Which strain along [001] under uniaxial stress brings the volume per atom of ReNCl4 (I4) to 22.67 Å³, within 0.01 Å³, was established by successive rev-vdW-DF2 calculations with VASP. Calculations are available only at 0, +0.8, +1.6 and +2.4 %, so the search is confined to these settings.

The first calculation, at 0 %, gives 22.41 Å³. It is known that stretching a crystal usually gives it more volume. As the result so far was too low, the search continued with +0.8 %, yielding 22.49 Å³. According to a linear estimate from the last two runs, the target lies near +2.60 %. At +2.4 %, the nearest setting available, the calculation yields 22.67 Å³. This is close enough to the target of 22.67 Å³, and the search ended after three runs.